# Data on CsKHfF6 (P3m1): band gap versus biaxial strain in the (0001) plane

This section follows a search for the biaxial strain in the (0001) plane that brings the band gap of CsKHfF6 (P3m1) to 9.343 eV, with a tolerance of 0.010 eV, based on HSE06@PBE runs in GPAW. Before these calculations, all structures were relaxed with PBEsol. Runs are available at -2.4, -1.2, 0, +1.2 and +2.4 % and at no other settings, which means the setting in question can only be one of these.

At 0 %, the first value obtained is 9.548 eV. This is too high, and since one run alone does not show which way to go, a second run is made at -2.4 %, giving 9.610 eV. Having gone the wrong way, the search continues on the other side, at +2.4 %, with a result of 9.340 eV. Since the value is within the tolerance, the search ends at this run, having used three runs in total. An interpolation between the runs places the exact value of 9.343 eV at roughly +2.37 %.

For reference, the runs discussed so far are listed below in chronological order.

| strain (%) | band gap (eV) |
|---|---|
| 0 | 9.548 |
| -2.4 | 9.610 |
| 2.4 | 9.340 |